Goal for Cu3Ir (Cmmm): find the pressure that gives a lattice parameter b of 4.38 Å, to within 0.01 Å. Runs are done in GPAW 26.7.0 at the r2SCAN level. Runs can be done only at 0, 4, 8 and 12 GPa.

Starting at 0 GPa, the calculation gives 4.41 Å. So far the value is too high. Known from physics: pressure usually shortens the lattice parameters. Next run uses 8 GPa and gives 4.35 Å. A straight line through the last two runs reaches the target at about 4.0 GPa. The nearest available setting is 4 GPa, which gives 4.38 Å. Target reached, and the search ends after three runs.